Maximum zone-centre phonon frequency without LO shift of AlAs (zinc blende) as a function of pressure

Task: find the pressure at which the maximum zone-centre phonon frequency without LO shift of AlAs (zinc blende) reaches 356.3 cm⁻¹, within 0.5 cm⁻¹. Calculations with PBEsol in VASP. Runs are available only at 0, 0.5, 1, 1.5 and 2 GPa.

At 0 GPa: 353.4 cm⁻¹. Result of the first run is below the target. That run already sat at the limit of the range, so the search can only move one way. 1 GPa gives 358.9 cm⁻¹. From a linear fit to the last two runs, target near 0.53 GPa. Closest setting 0.5 GPa gives 356.2 cm⁻¹. The result is close enough to 356.3 cm⁻¹. Search ends.